A target density of states near the Fermi level among films that contain tantalum

Target: a density of states near the Fermi level of 1.761 states/eV per atom, within 0.060 states/eV per atom, among 11 films that contain tantalum. Each candidate is calculated with PBEsol in GPAW, one after the other. The following table lists the mean nearest-neighbour distance for each candidate, taken from earlier calculations.

```
candidate         crystal structure                     film  mean nearest-neighbour distance (Å)
TaW(110)                       Cmme                    5.2 Å                               2.5751
TaCo3(111)               Cu3Au type                    6.2 Å                               2.4949
TiTa2Si3Ge3(001)                 C2                    6.7 Å                               2.5969
TaNbN(11-20)                   P3m1                    7.7 Å                               2.0835
TaWMo(001)                        –  14 Å, Mo at the surface                               2.6983
HfTaC2(110)                  P4/mmm                    4.5 Å                               2.1950
HfTaCrN3(010)                  Imm2                    4.4 Å                               2.1036
TaNb2C3(010)                   Immm                    8.9 Å                               2.1255
Ta2NbSi6(001)                  C222                   13.1 Å                               2.5757
ZrTa(111)                         –  10 Å, Ta at the surface                               2.9196
Ta2NbN3(10-10)                P-62m                    9.0 Å                               2.0295
```

The choice of candidate follows a trend from earlier results for films that contain tantalum: where the mean nearest-neighbour distance is larger, the density of states near the Fermi level is mostly higher as well. Calculation of HfTaCrN3(010) comes first and gives 0.326 states/eV per atom. The result is too low, so the next candidate has a larger mean nearest-neighbour distance: ZrTa(111), with 2.9196 Å. It gives 1.761 states/eV per atom. The result is close enough to the target, and the search stops at this crystal.